At which strain along [0001] under uniaxial stress does the mean nearest-neighbour distance of MgZnSe2 (P3m1) come to 2.517 Å, within 0.001 Å? This is determined with PBE in Quantum ESPRESSO. No settings other than 0, +0.75, +1.5 and +2.25 % were considered in the runs.

Starting at 0 %, a value of 2.509 Å is obtained.

The result is too low, and stretching a crystal usually moves its atoms apart. The next setting is therefore +0.75 %, for which 2.513 Å is obtained.

A linear estimate from the last two runs places the target at about +1.50 %, so the nearest available setting, +1.5 %, is used. It gives 2.517 Å.

With this, the tolerance is satisfied. In total, three runs were made.